This search looks for the pressure at which LiCl (rock salt) reaches a minimum direct gap of 9.38 eV, within 0.04 eV. I ran the calculations with G0W0@PBE in ABINIT 10.8.3. Structural relaxation was done separately, with r2SCAN, before these runs. The available settings are limited to 0, 1.5, 3, 4.5 and 6 GPa, and I have no runs at any other value.

The first run, at 0 GPa, gave 9.14 eV.

I started at the end of the available range and got a value that was too low. That leaves only the settings on one side, and I continued with 1.5 GPa, which gave 9.38 eV. The result lies within the tolerance of the target, so no further runs are needed.